For TaSiC2 (Pm), the biaxial strain in the (001) plane was varied to bring the density to 7.68 g/cm³, within 0.02 g/cm³. Each run was a MACE-MPA-0 calculation in MACE. For this question, the available settings were -2, -1, 0, +1 and +2 %, and each run used one of these values.

The search began at 0 %, with a result of 7.88 g/cm³.

At this point the value was too high. From physics, stretching a crystal usually lowers its density. Following this, +1 % was run next and gave 7.78 g/cm³.

A straight line through the last two runs reached the target at about +2.0 %. The nearest available setting was +2 %, which gave 7.69 g/cm³.

This was close enough to 7.68 g/cm³: +2 % gave 7.69 g/cm³, and the search was finished after three runs.

For reference, the runs from this section were collected in the following table in the order they were made.

| strain (%) | density (g/cm³) |
|---|---|
| 0 | 7.88 |
| 1 | 7.78 |
| 2 | 7.69 |